**Which biaxial strain in the (001) plane gives CsW2O6 (Fd-3m) the right density**

The question here is at which biaxial strain in the (001) plane the density of CsW2O6 (Fd-3m) reaches 6.80 g/cm³, within 0.01 g/cm³. We'll answer it with PBE calculations in Quantum ESPRESSO 7.5. The runs are limited to 0, +1, +2 and +3 %, with nothing in between.

The first run, at 0 %, gives 6.97 g/cm³. The value so far is too high, and we know that stretching a crystal usually lowers its density. That points us to +2 %, which gives 6.80 g/cm³. This result meets the target within the tolerance, and with two runs made, we're finished.